Locating the biaxial strain in the (100) plane at which ZrTi3O8 (C222) attains a target density

The aim is to find the biaxial strain in the (100) plane at which the density of ZrTi3O8 (C222) reaches 4.13 g/cm³, within 0.01 g/cm³. This is determined by a series of rigid-ion Morse calculations in LAMMPS. Calculations are available only at the following settings: -2.4, -1.2, 0, +1.2 and +2.4 %.

The search begins at +2.4 %, where the result is 4.03 g/cm³. The result up to this point is too low. Given that stretching a crystal usually lowers its density, the setting 0 % is examined next. It gives 4.13 g/cm³. This value satisfies the tolerance, and the search therefore ends.